## Matching a desired minimum direct gap within a set of films with (010) faces

Among 10 films with (010) faces, I looked for one with a minimum direct gap of 1.63 eV within 0.05 eV, calculating the minimum direct gap with r2SCAN in GPAW for one candidate at a time. The following table gives the previously calculated mean nearest-neighbour distance for each candidate.

```
candidate       crystal structure    film  mean nearest-neighbour distance (Å)
InI(010)                     Cmcm   6.2 Å                                3.192
Al2GaAs3(010)                Imm2  12.1 Å                                2.442
Ga2InAs3(010)              Cmc2_1   7.1 Å                                2.447
AlGa2As3(010)                Imm2  12.1 Å                                2.440
RuAs4(010)                 P2_1/c  10.2 Å                                2.421
AlIn2As2P(010)               Imm2   6.2 Å                                2.521
Sr3P4(010)                   Fdd2   4.3 Å                                2.586
Si2GeN4(010)               P2_1/m   7.4 Å                                1.706
CaCl2(010)                   Pnnm  16.0 Å                                2.713
BaSnS2(010)                P2_1/c  12.5 Å                                2.695
```

I chose candidates using a trend seen in earlier results for films with (010) faces: those with a larger mean nearest-neighbour distance mostly also have a larger minimum direct gap.

The first candidate was BaSnS2(010), for which I obtained a minimum direct gap of 2.36 eV. Since the result is above the target, the next candidate was Ga2InAs3(010), with a smaller mean nearest-neighbour distance of 2.447 Å. This gave 1.40 eV. A straight line through the last two results puts the target at a mean nearest-neighbour distance of about 2.506 Å. Of the remaining candidates, AlIn2As2P(010) comes closest, at 2.521 Å, and it gave 1.23 eV. For AlIn2As2P(010) the value moved away from the target rather than toward it. The mean nearest-neighbour distance therefore does not account for everything, but I kept using it as a guide. Since the result is below the target, the next candidate was Sr3P4(010), with a larger mean nearest-neighbour distance of 2.586 Å. This gave 1.63 eV. The crystal thus meets the criterion, and the search was complete after four runs.